We want the pressure that brings the lattice parameter c of AlGaBN3 (P3m1) to 7.2432 Å. A deviation of up to 0.0040 Å is accepted. The runs use PET-MAD-S 1.6, in UPET. Calculations can be run at 0, 3, 6, 9 and 12 GPa, and at no other setting.

Run one, at 0 GPa, returns 7.2655 Å. The result so far is too high. Physics gives a guide here: pressure usually shortens the lattice parameters. Following it, we choose 6 GPa and obtain 7.2201 Å. A straight line through the last two runs reaches the target at about 2.9 GPa. The nearest setting available is 3 GPa. It gives 7.2422 Å. The target is met, so the search finishes.